**Matching a target volume per atom within a set of crystals of space group C2/m**

We want to find which of 14 crystals of space group C2/m has a volume per atom of 18.96 Å³, within 0.60 Å³. We calculate the volume per atom for one candidate at a time with PET-OMat-S in UPET 0.3.1. We already know the mean atomic mass of all candidates, as the following table shows.

\begin{tabular}{lr}
\hline
candidate & mean atomic mass (u) \\
\hline
HfTi & 113 \\
FeNi2Mo2 & 73 \\
Al3Co2Cu & 44 \\
TiTa2C3 & 74 \\
Sn5TeSe4 & 104 \\
TiNbMo2 & 83 \\
BiS2 & 91 \\
Sr2MnTeO6 & 45 \\
HfV3O8 & 38 \\
TiMo & 72 \\
Ta4Co7Ag & 104 \\
HfTiVN3 & 53 \\
HfTi5N6 & 42 \\
AgBiO2 & 87 \\
\hline
\end{tabular}

Among crystals of space group C2/m, a higher mean atomic mass mostly goes with a larger volume per atom, according to earlier results. This guides which candidate I pick next.

The search opens with HfV3O8, which gives 10.90 Å³. Because the result is too low, we move to a higher mean atomic mass and choose TiTa2C3 (74 u). Its result is 10.92 Å³. Since the last value is too low, the next candidate is HfTi, with a higher mean atomic mass of 113 u. We obtain 19.99 Å³. To bring the result down, we look for a crystal with a lower mean atomic mass. Sn5TeSe4, at 104 u, gives 28.75 Å³. For Sn5TeSe4, the result departs from the target, which the rule of thumb does not predict. Other factors besides the mean atomic mass play a role, so we continue. With the result above the target, we turn to a lower mean atomic mass. The candidate TiNbMo2 has a mean atomic mass of 83 u and gives 16.46 Å³. A straight line through the last two results places the target at a mean atomic mass of about 87 u. Of the remaining candidates, AgBiO2 comes closest (87 u), and it gives 18.98 Å³. This matches 18.96 Å³ within the tolerance, so the search ends here after six runs.